For HgCdTe2 (P4/mmm), the question is which strain along [001] under uniaxial stress yields a Fermi velocity of 6.848 ×10⁵ m/s, within 0.009 ×10⁵ m/s. The answer is sought through PBE calculations performed with FLEUR. The geometries were not optimised in these runs but taken from relaxations performed with LDA. The runs were restricted to -0.75, 0, +0.75 and +1.5 %, and no other settings can be evaluated.

The first run, at 0 %, gives 6.992 ×10⁵ m/s. The value exceeds the target, and one run alone does not indicate the direction of change. A second run at −0.75 % yields 7.022 ×10⁵ m/s. The previous step having gone the wrong way, the run at +0.75 %, on the opposite side, follows. It returns 6.934 ×10⁵ m/s. The last step went in the right direction but not far enough, so +1.5 % is tried next. It gives 6.850 ×10⁵ m/s. The target is thereby reached within the tolerance, which ends the search after a total of four runs.